# Looking for a target band gap among crystals that contain silicon

Goal: among 12 crystals that contain silicon, find one whose band gap is 4.2 eV, allowing 0.2 eV either way. We run PBE+D3(BJ) in Quantum ESPRESSO 7.5 for one candidate at a time. We relaxed the structures with PBEsol first and then ran the calculations on them. For each candidate the mean atomic mass is already available:

```
candidate          mean atomic mass (u)
Ge2SiN4 (P2_1/m)                   32.8
SiGeSn2O8 (I-4)                    38.8
SiC (R3m)                          20.0
SiO2 (C222_1)                      20.0
Li4SiGeO6 (Cm)                     18.7
Si3N4 (I-43d)                      20.0
Si2GeSnO8 (P-4m2)                  31.3
Si4Ge3C (Amm2)                     42.8
SiO2 (P3_221)                      20.0
SiC (zinc blende)                  20.0
In2SiGeO7 (Cm)                     40.2
Mg2SiO4 (spinel)                   20.1
```

In earlier results for crystals that contain silicon, the crystals with a smaller band gap were mostly the ones with a higher mean atomic mass, so we use the mean atomic mass to guide the search.

1. Our first calculation is for SiC (R3m). The result is 1.9 eV.
2. Too low, so the next candidate should have a lower mean atomic mass. We take Li4SiGeO6 (18.7 u) and get 4.3 eV.

This is close enough to the target of 4.2 eV, so the search ends with this crystal after two runs.